The task is to find the biaxial strain in the (10-10) plane at which CdGeN2 (P3m1) has a volume per atom of 14.140 Å³, to within 0.020 Å³. I use MACE-MPA-0 in MACE 0.3.16 for the runs. The workflow only runs at a fixed set of settings, so I can choose among 0, +1, +2 and +3 % and no other values.

The run at 0 % comes first and gives 14.002 Å³. The value so far is too low. Since stretching a crystal usually gives it more volume, I moved to +1 %, which gave 14.134 Å³. The search is complete after two runs, as the result falls within the tolerance.